For Ge2Bi2Te5 (Cm), the biaxial strain in the (100) plane that gives a volume per atom of 33.1 Å³, within 0.1 Å³, is sought with PBEsol calculations in CP2K. Available settings for runs: -2, -1, 0, +1 and +2 %, and none in between.

A first calculation at 0 % yields 32.5 Å³. The value so far is too low. Since stretching a crystal usually gives it more volume, the next run uses +2 %, which gives 33.6 Å³. A straight line through the last two runs reaches the target at about +1.1 %. The nearest available setting, +1 %, gives 33.1 Å³. That meets the target of 33.1 Å³ within tolerance. The search stops here, after three runs.